Finding the share of Si replaced by As that gives Si7Sn5 (Cm) the distance to the site's neighbours I want

The aim is to locate the share of Si replaced by As for which the distance to the site's neighbours of Si7Sn5 (Cm) comes to 2.6410 Å within 0.0200 Å, using PBEsol in the unnamed plane-wave code. The calculations can only be done at 0, 4.76, 7.14 and 14.29 %, not at values in between.

The search begins at 14.29 %, which gives 2.6878 Å. The first run used the setting at the very end of the range, and its result was too high, so the search continued with the settings on the only side left, beginning with 7.14 %. It gave 2.6825 Å. The direction was right, but the step was too small. Going further, to 0 %, yields 2.5810 Å. From a straight line through the last two runs, the target should be met at around 4.2 %. The closest setting is 4.76 %, and it gives 2.6756 Å. No available setting hits the target. The neighbouring settings 0 % and 4.76 % bracket 2.6410 Å, yet both miss it by more than the tolerance, with 4.76 % coming closest at 2.6756 Å. Interpolating linearly between them puts the target at roughly 3.0 %.